Among 9 crystals that contain gallium, the one sought has a band gap of 1.71 eV, allowing 0.10 eV. Its band gap is obtained candidate by candidate with PBE in SIESTA 5.4.2. Structural relaxation preceded these calculations and was done with PBEsol. Known values of mean atomic mass for all candidates are listed below.

| candidate | structure | mean atomic mass (u) |
|---|---|---|
| TaGa2Ni | I4/mmm | 94.8 |
| GaAl3As4 | Amm2 | 56.3 |
| Li3Ga2 | R-3m | 32.1 |
| Al3Ga4InSb4As4 | Pm | 78.8 |
| Mg3ScGaO6 | R3m | 25.8 |
| V2Ga5 | P4/mbm | 64.4 |
| AlGaIn2O6 | Cm | 42.2 |
| AlGaO3 | R3 | 28.9 |
| Cr2GaCuSe6 | R3 | 71.1 |

Within crystals that contain gallium, earlier results link a higher mean atomic mass to a smaller band gap in most cases, which guides the choice of candidates.

GaAl3As4 comes first. Its band gap is 1.27 eV.

With the result too low, AlGaIn2O6 is chosen for its lower mean atomic mass of 42.2 u. It returns 1.74 eV.

The search ends here, since this crystal meets the target of 1.71 eV.